Finding the biaxial strain in the (110) plane that gives SnO2 (rutile) the minimum direct gap we want

At what biaxial strain in the (110) plane does the minimum direct gap of SnO2 (rutile) reach 11.768 eV, to within 0.050 eV? In this example we answer that question with Hartree-Fock calculations in VASP 6.6.1. These calculations start from crystal structures that had been relaxed with another method, namely r2SCAN. Only the following settings are available for the runs: 0, +1.2, +2.4 and +3.6 %.

Starting at 0 %, we obtain 12.072 eV. Our first run sat at one end of the range of settings, and the value it gave was too high. The only way forward is towards the other end, so we try +2.4 % next and obtain 11.456 eV. The last two runs define a straight line, which crosses the target near +1.2 %. The closest setting on offer is +1.2 %. It gives 11.764 eV. That is close enough to the target of 11.768 eV, and we can stop.